We seek the biaxial strain in the (001) plane for which the calculated volume per atom of AlAs (zinc blende) equals 23.569 Å³ within 0.001 Å³. All runs use CHGNet 0.3.0 in the chgnet package. Calculations are available only at the following settings: -1, -0.5, 0, +0.5 and +1 %.

Starting at 0 %, the calculation gives 23.566 Å³. The value so far is too low. Since stretching a crystal usually gives it more volume, the next setting is +0.5 %, which gives 23.569 Å³. This meets the target of 23.569 Å³ within the tolerance. The search is complete.